I am searching for the biaxial strain in the (0001) plane that brings the density of ScZnGaO4 (R3m) to 5.12 g/cm³, within 0.01 g/cm³. Each run is a PBEsol calculation in the unnamed code. The settings open to me are -0.75, 0, +0.75 and +1.5 %, and nothing else.

Run 1 at 0 %: 5.16 g/cm³. The current value is too high, and stretching a crystal usually lowers its density. That points me to +1.5 %, which came out at 5.08 g/cm³. The linear estimate from the last two runs is about +0.75 %. I used +0.75 %, the closest setting, and got 5.12 g/cm³. Good enough: the result is within tolerance, and I made three runs in total.